We look for a crystal among 12 crystals of space group R3m whose longitudinal speed of sound is 3.726 km/s, to within 0.100 km/s. Candidates are calculated one by one with SevenNet-l3i5 in SevenNet.

Each candidate's mean atomic mass is known in advance and appears in the table below.

```
candidate  mean atomic mass (u)
CdGeN2                     53.3
MgSnAs2                    73.2
TiTaSiC                    67.2
MgGaInS4                   48.2
ZrHf2SnS8                  68.6
ZrHf4CN4                   87.3
Lu2YAlN4                   65.2
TiVSiC                     34.7
Mg3AlGaO6                  24.1
MgGaInO4                   39.0
Sc2Zn3O6                   34.7
TiNbSiC                    45.2
```

Among crystals of space group R3m, a higher mean atomic mass has mostly gone with a lower longitudinal speed of sound in earlier results. We use this to pick the next candidate.

Starting with ZrHf2SnS8, we obtain 4.185 km/s. The value is too high, which points to a higher mean atomic mass. The next choice, MgSnAs2 at 73.2 u, yields 3.772 km/s. This is the crystal we were looking for, and the search ends here.